This search looks for the strain along [110] under uniaxial stress that brings the mean nearest-neighbour distance of GePbC2 (P-4m2) to 2.0846 Å within 0.0006 Å, using VASP with r2SCAN. Calculations are possible at -2, -1, 0, +1 and +2 %, and at no other settings.

Running at 0 % first, we obtain 2.0810 Å.

So far the value is too low, and stretching a crystal usually moves its atoms apart. That points to +2 % as the next setting, and it gives 2.0878 Å.

From the last two runs, a linear estimate lands at about +1.1 %. The closest setting we have is +1 %. There the value is 2.0843 Å.

The result falls within the tolerance, which completes the search.

For reference, here are all of the runs from this section in the order they were made.

| strain (%) | mean nearest-neighbour distance (Å) |
|---|---|
| 0 | 2.0810 |
| 2 | 2.0878 |
| 1 | 2.0843 |